This search looked for the strain along [001] under uniaxial stress at which ZrTi7N4 (Amm2) had a volume per atom of 12.361 Å³, within 0.004 Å³. All runs used GFN1-xTB in tblite. The available settings were -3, -2, -1 and 0 %, and no runs were made at other values.

Starting at 0 %, the calculation returned 12.416 Å³.

Because stretching a crystal usually gives it more volume, a value that was too high pointed towards −2 %. The run at −2 % gave 12.359 Å³.

This was within the tolerance, and the search ended there.